# Target density of SiC (zinc blende): determination of the required biaxial strain in the (110) plane

Sought is the biaxial strain in the (110) plane at which SiC (zinc blende) has a density of 3.363 g/cm³, within 0.008 g/cm³. Calculations with r2SCAN+D3(BJ) in VASP are used. Results can be obtained at -2.25, -1.5, -0.75 and 0 % and at no intermediate or additional settings.

Starting at 0 %, the result is 3.256 g/cm³. It is known that stretching a crystal usually lowers its density. With the current value too low, -1.5 % was therefore chosen next, and 3.341 g/cm³ was obtained.

The direction was right, but the change was too small. At -2.25 %, further on, 3.383 g/cm³ is obtained. The search ends without a match. The results for -2.25 % and -1.5 %, which are adjacent settings, bracket 3.363 g/cm³, yet both fall outside the tolerance. -2.25 % comes closest, at 3.383 g/cm³. Linear interpolation places the target at roughly -1.89 %.